Searching among crystals of the WC type for a crystal with a given Debye temperature

I search 11 crystals of the WC type for a Debye temperature of 260.61 K, allowing 20.00 K. One candidate at a time, I compute the Debye temperature with PET-MAD-S 1.6 in UPET 0.3.1. The table below shows the mean nearest-neighbour distance for every candidate, taken from earlier calculations.

| candidate | mean nearest-neighbour distance (Å) |
|---|---|
| AlAg | 2.8011 |
| MoN | 2.1818 |
| NbP | 2.5450 |
| LuMg | 3.3206 |
| WN | 2.1872 |
| AuRu | 2.7857 |
| CrN | 2.0202 |
| WP | 2.4588 |
| CuIr | 2.6305 |
| SrLa | 3.8841 |
| AuPt | 2.7953 |

Earlier results for crystals of the WC type show that those with a larger mean nearest-neighbour distance mostly have a lower Debye temperature. I use this to choose the next candidate. I begin with CuIr and get a Debye temperature of 338.80 K. Too high. I move to a larger mean nearest-neighbour distance and choose AlAg (2.8011 Å), which gives 273.63 K. With this I have found the crystal for the target of 260.61 K after two runs.